The target is a maximum zone-centre phonon frequency without LO shift of 792 cm⁻¹, within 20 cm⁻¹. The candidates are 16 crystals of space group Cm. They are calculated one after the other with SevenNet-l3i5 in SevenNet. We start from earlier calculations of the mean nearest-neighbour distance. The table gives it for every candidate.

```
candidate     mean nearest-neighbour distance (Å)
Cd4TeSeS2                                   2.628
Zn2HgO3                                     2.034
HfTi2NbO8                                   1.930
Al3In2CuO8                                  1.901
Hf2Sn2SeS7                                  2.577
MgZn4CdO6                                   2.012
Y2SiGeO7                                    1.796
Al2GaSb2As                                  2.580
CaZn4CdO6                                   2.030
ZrHfGe2O8                                   1.884
ZrTa2CN2                                    2.122
TiTa2NbC4                                   2.213
Zn3Cd2Te3Se2                                2.598
Al2CoNi                                     2.446
Al2B2SbAs3                                  2.234
CoNiRu2                                     2.509
```

For crystals of space group Cm, mean nearest-neighbour distance and maximum zone-centre phonon frequency without LO shift mostly move in opposite directions in earlier results. A larger mean nearest-neighbour distance thus points to a lower maximum zone-centre phonon frequency without LO shift. This rule is limited to crystals of space group Cm.

1. We start with Hf2Sn2SeS7, which gives 309 cm⁻¹.
2. Since the result is too low, the next choice is HfTi2NbO8, with a smaller mean nearest-neighbour distance of 1.930 Å. The calculation gives 788 cm⁻¹.

This crystal meets the target. No further candidates are needed.